Screening films that contain germanium by work function

We want a crystal with a work function of 5.037 eV, within 0.070 eV, from a list of 16 films that contain germanium. Method: r2SCAN, program: unnamed code, one candidate per run.

For a start, here is the mean nearest-neighbour distance of each candidate from earlier calculations.

```
candidate         crystal structure                    film  mean nearest-neighbour distance (Å)
Ru2SiGe(100)                   P2_1                  14.4 Å                                 2.42
NiPtGe(010)                    Pmmn                  11.0 Å                                 2.37
ZrTiSi2Ge2(110)                F222                   4.4 Å                                 2.55
NbGe2(11-20)                 P6_222                   8.2 Å                                 2.63
LuNi2Ge2(100)                I4/mmm                   4.0 Å                                 2.36
CdGeAsP(11-20)                  R3m                   6.1 Å                                 2.41
HfCo4Ge6(001)                 I-42m                  12.8 Å                                 2.34
Ti3CoPd2Ge3(010)               Amm2                  22.9 Å                                 2.48
BaCuAgGe2(100)                    –  9 Å, Cu at the surface                                 2.67
Ta2NbSi2Ge4(001)               C222                  20.0 Å                                 2.61
ThGe2(110)                 I4_1/amd                   4.3 Å                                 2.73
PdPtGe2(100)                 Pmn2_1                   7.3 Å                                 2.47
Th2SiGe(010)                 Pmc2_1                  17.6 Å                                 2.89
Si13Ge2C5(11-20)                  –  8 Å, Ge at the surface                                 2.00
Th3Ge2(101)                  P4/mbm                   7.3 Å                                 2.90
WGe2(100)                    I4/mmm                  14.9 Å                                 2.65
```

Earlier work on films that contain germanium suggests a rule of thumb: where the mean nearest-neighbour distance is larger, the work function is mostly smaller. We follow it here.

The first run is Ru2SiGe(100), giving 4.590 eV. Below target. Next is HfCo4Ge6(001), with a smaller mean nearest-neighbour distance (2.34 Å). Result: 5.075 eV. That matches 5.037 eV within the tolerance, so this is our crystal.